For ZnAu2GeS4 (I-42m), the question is which pressure brings the volume per atom to 21.8 Å³, within 0.1 Å³. Runs with PBE in VASP settle it. We are restricted to the settings 0, 1.5, 3, 4.5 and 6 GPa, since these are the only ones for which calculations can be run.

We begin at 1.5 GPa and obtain 21.4 Å³. The value so far is too low. Since pressure lowers the volume per atom, the next setting lies on the side that corrects this, and it is 0 GPa. It gives 21.9 Å³. This is close enough to the target, and no further run is needed.